Crystals of space group Immm: a search by bulk modulus

We look for a crystal with a bulk modulus of 109 GPa, allowing 9 GPa. There are 13 candidates, all crystals of space group Immm. The calculations use r2SCAN in VASP 6.6.1, one candidate at a time. Earlier calculations give the formation energy of each candidate. The table lists them.

| candidate | formation energy (eV/atom) |
|---|---|
| Sc2Se3 | -1.953 |
| VNi2 | -0.226 |
| Ba5Se4S | -2.394 |
| Mg5Se4S | -1.497 |
| YSc4N5 | -2.135 |
| VPd2 | -0.282 |
| VPt2 | -0.602 |
| Sr3As2 | -1.250 |
| Sc4InN5 | -1.739 |
| Ni2Mo | -0.044 |
| Sr2CuO3 | -2.340 |
| Ca5Se4S | -2.342 |
| Y2Se3 | -2.204 |

Earlier results for crystals of space group Immm help here. In these, the bulk modulus is mostly higher when the formation energy is higher. We begin with Ca5Se4S and get 54 GPa. Below the target. The next candidate, Sc4InN5, has a higher formation energy of -1.739 eV/atom. It gives 213 GPa. A straight line through the last two results puts the target at a formation energy of about -2.133 eV/atom. Of those left, YSc4N5 comes nearest, with -2.135 eV/atom. It gives 205 GPa. This is too high, so we need a lower formation energy. Sr2CuO3 has -2.340 eV/atom. Its result is 108 GPa. So this is the crystal we wanted. It meets 109 GPa.